We want to find, among 8 crystals that contain zinc, one with a minimum direct gap of 2.321 eV, give or take 0.070 eV. I calculate the minimum direct gap with LDA in FLEUR for one candidate after the other. I should mention that the geometries were relaxed with PBEsol before these calculations were done. Here are the candidates with their mean atomic masses, which are known in advance:

```
candidate  structure  mean atomic mass (u)
ZnHgS2           R3m                  82.5
ZnAl2S4       spinel                  35.4
Zn3CdSe4       P-4m2                  78.1
Sr2ZnN2       I4/mmm                  53.7
CaZnO2      I4_1/amd                  34.4
Zn4CdSe5         R3m                  76.9
ZnO        rock salt                  40.7
ZnCdSe2        P-4m2                  83.9
```

Earlier results for crystals that contain zinc show that those with a higher mean atomic mass mostly have a smaller minimum direct gap, so I used that to guide the choice.

Starting with CaZnO2, the result was 3.066 eV.

The value is too high, so the next choice was Sr2ZnN2, whose mean atomic mass is higher at 53.7 u. It came out at 0.764 eV.

The linear estimate from the last two results is a mean atomic mass of about 40.6 u. The remaining candidate nearest to that is ZnO, at 40.7 u, and it gave 2.316 eV.

That matches the target of 2.321 eV within the tolerance, so this is the crystal I was looking for. It took three runs to find it.